The task is to find, among 15 crystals of four elements, a crystal with a minimum direct gap of 2.1 eV within 0.2 eV. We use GLLB-SC in GPAW and treat the candidates one by one. We take the crystal structures from relaxations carried out beforehand with PBE. The table below gives the known mean atomic mass of each candidate.

```
candidate             mean atomic mass (u)
Zr2HfTiO8 (Cm)                          45
BaTi2PbO6 (I4mm)                        54
Cd3HgSe2S2 (Pm)                         95
KSbN2O8 (R-3)                           26
InAgSeS (I2_12_12_1)                    83
Si2GeSnO8 (P1)                          31
ScAl2Ga3N6 (P31m)                       33
ZnCd2PbSe4 (P3m1)                      102
MgHg3SeS3 (Pm)                         100
SrCaTi2O6 (P4mm)                        32
Ba2CaHf3O9 (Amm2)                       66
Pb8Te3Se4S (P3m1)                      149
ZrHfPb2O6 (Pmm2)                        78
ScPb2SbO6 (Imm2)                        68
MgBeCd2Te4 (Cm)                         96
```

The choice of the next candidate follows a trend seen in earlier results for crystals of four elements: a higher mean atomic mass mostly comes with a smaller minimum direct gap.

A first calculation, for Ba2CaHf3O9, returns 6.8 eV. Since the result exceeds the target, the next candidate has a higher mean atomic mass. We take ZnCd2PbSe4 (102 u) and find 2.0 eV. The crystal therefore satisfies the condition, and the search stops here.